## Which of the crystals of space group Cc had the wanted longitudinal speed of sound

We looked among 11 crystals of space group Cc for one whose longitudinal speed of sound came to 3.2 km/s, within 0.1 km/s, calculating one candidate after another with PET-OMAD-S in UPET 0.3.1.

Below are the candidates together with their volume per atom, as found in earlier calculations.

| candidate | volume per atom (Å³) |
|---|---|
| HfSiGeN4 | 11.4 |
| NbVO5 | 11.2 |
| ZnSnSbP | 26.1 |
| Sr2Hf2Pb2Bi | 29.2 |
| MgZn3Se4 | 23.3 |
| Zn4Te3S | 25.6 |
| ZnCd3HgSe5 | 27.0 |
| GaCuSeS | 19.8 |
| GaInS3 | 23.8 |
| GaIn2AsP2 | 24.4 |
| GaCuTeSe | 24.1 |

Previous calculations on crystals of space group Cc had shown a tendency for the longitudinal speed of sound to be lower when the volume per atom was larger. That tendency guided which candidate came next.

The search began with ZnSnSbP, which gave 4.2 km/s. The value was too high, pointing to a larger volume per atom. The next candidate, Sr2Hf2Pb2Bi with 29.2 Å³, gave 2.7 km/s. Fitting a straight line to the two latest results gave a volume per atom of about 28.2 Å³. The nearest remaining candidate, ZnCd3HgSe5 with 27.0 Å³, yielded 3.5 km/s. Here the trail went cold. The wanted crystal, going by the results and the rule that had shaped the search, needed a volume per atom between 27.0 Å³ and 29.2 Å³. Every candidate still waiting to be tried fell outside those bounds. Of all the crystals computed, ZnCd3HgSe5's value of 3.5 km/s had been the closest.